# Finding the strain along [0001] under uniaxial stress that gives WMoN2 (P-3m1) a target Fermi velocity

At which strain along [0001] under uniaxial stress does the Fermi velocity of WMoN2 (P-3m1) reach 7.11 ×10⁵ m/s, within 0.01 ×10⁵ m/s? Calculations with revPBE in Quantum ESPRESSO 7.5 answer this. Geometries were relaxed with PBE in a preceding step. Runs are possible only at 0, +0.5, +1 and +1.5 %.

The first run, at +0.5 %, gives 7.20 ×10⁵ m/s. To find the direction from a result that is too high, a second run is made at +1.5 %, giving 7.10 ×10⁵ m/s. With this result inside the tolerance, the search for 7.11 ×10⁵ m/s is complete.